Calculations with PBEsol in VASP were used to find the pressure at which the melting point of TiCu (P4/nmm) came to 1211 K, to within 10 K. Melting was simulated with a machine-learned potential, and the result corrected to PBEsol. Runs were available for 0, 4, 8 and 16 GPa, and only for these.

The run at 0 GPa came first and yielded 1183 K.
With the first run at the end of the range and its value too low, only one direction was left to search. The run at 4 GPa followed and returned 1236 K.
The closest result was 1236 K, obtained with 4 GPa. No setting fell within the tolerance: the neighbouring settings 0 GPa and 4 GPa gave results on either side of 1211 K, and a straight line between them reached it at about 2.1 GPa.